This search looks for a crystal among 13 crystals that contain ruthenium whose density comes to 14.799 g/cm³, to within 0.300 g/cm³. Each is calculated in turn with HISS in the unnamed code.

Known mean atomic mass for each candidate:

| candidate | structure | mean atomic mass (u) |
|---|---|---|
| RuGe | Pnma | 87 |
| PtRu2 | Immm | 132 |
| FeCoRuGe | F-43m | 72 |
| RuSn2 | I4/mcm | 113 |
| Ti3Ru2W | P4/mmm | 88 |
| Ru3Mo | P6_3/mmc | 100 |
| Ba2SrRuO6 | R-3 | 56 |
| Al2Ru | Cmcm | 52 |
| Ti5Ru3 | P4/mmm | 68 |
| Ru2SiGe | P2_1 | 76 |
| Ru3W | P6_3/mmc | 122 |
| AlRu | CsCl type | 64 |
| Ru4SiGe | P4/mmm | 84 |

Earlier results on crystals that contain ruthenium show a trend: where mean atomic mass is higher, density is mostly higher. Candidates are chosen with this in mind.

1. Run 1, FeCoRuGe: 9.562 g/cm³.
2. This lies below the target. A crystal with a higher mean atomic mass is tried next: RuSn2, at 113 u. The result is 9.874 g/cm³.
3. The result is below target, so PtRu2, with a higher mean atomic mass of 132 u, is next. It gives 16.064 g/cm³.
4. A straight line through the last two results puts the target at a mean atomic mass of about 128 u. Closest remaining: Ru3W (122 u), giving 14.800 g/cm³.

The result is close enough to 14.799 g/cm³, so this crystal is the one. Search finished.